Density of Ta6MnCoC8 (C2/m) as a function of biaxial strain in the (100) plane

Using MACE with MACE-MPA-0, we search for the biaxial strain in the (100) plane that brings the density of Ta6MnCoC8 (C2/m) to 13.13 g/cm³ within 0.01 g/cm³. Calculations are available only at -1, 0, +1 and +2 %.

Starting at 0 % gives 13.05 g/cm³.

Because stretching a crystal usually lowers its density, a value that is too low points to -1 %. It gives 13.13 g/cm³. The result lies within tolerance, so the search stops after two runs.